At which pressure does Si5Ge (P3m1) attain a mean nearest-neighbour distance of 2.329 Å, within 0.001 Å? The question was addressed by a series of Tersoff calculations in LAMMPS. Only the settings 0, 1, 2, 3 and 4 GPa can be used for the runs.

An initial calculation at 1 GPa resulted in 2.351 Å.

As the result is too high and pressure usually brings the atoms closer together, the search was moved accordingly. With 3 GPa, 2.336 Å was obtained.

From a straight line through the last two points, the target is expected at approximately 3.9 GPa, so the nearest available setting, 4 GPa, was used next, giving 2.329 Å.

The target of 2.329 Å is thereby met within the tolerance, and the search was stopped.